### Search over thickness of a film with (11-20) faces for the target surface energy of ZnSiN2 (R3m)

At which thickness of a film with (11-20) faces does the surface energy of ZnSiN2 (R3m) come to 0.902 J/m², within 0.010 J/m²? Calculations with SevenNet-0 in SevenNet 0.13.0 answer this. The set of permitted settings is 4.6, 6.2, 7.7 and 9.3 Å. Runs outside this set are not possible.

The first run, at 7.7 Å, gives 0.954 J/m². Too high. To establish the direction, the next run is at 6.2 Å, which gives 1.001 J/m².

The result moved away from the target, so the search reverses to 9.3 Å, which gives 0.903 J/m². The target of 0.902 J/m² is met within tolerance, and the search stops here.